Using SevenNet-l3i5 in SevenNet, we look for the pressure that brings the minimum optical phonon frequency of FeNi (P4/mmm) to 229.2 cm⁻¹, within 2.0 cm⁻¹. The answer has to come from a fixed set of settings, because runs are possible only at 0, 5, 10 and 15 GPa.

Our first setting is 0 GPa. It gives 186.7 cm⁻¹. Our first choice is the setting at one end of the range, and the result is too low. Only one side is left to search. We continue with 5 GPa, which gives 198.8 cm⁻¹. If we draw a straight line through the last two results, it hits the target near 17.6 GPa. At 15 GPa, the nearest setting, we obtain 227.9 cm⁻¹. That value lies close enough to the target, 229.2 cm⁻¹, and we stop after three runs.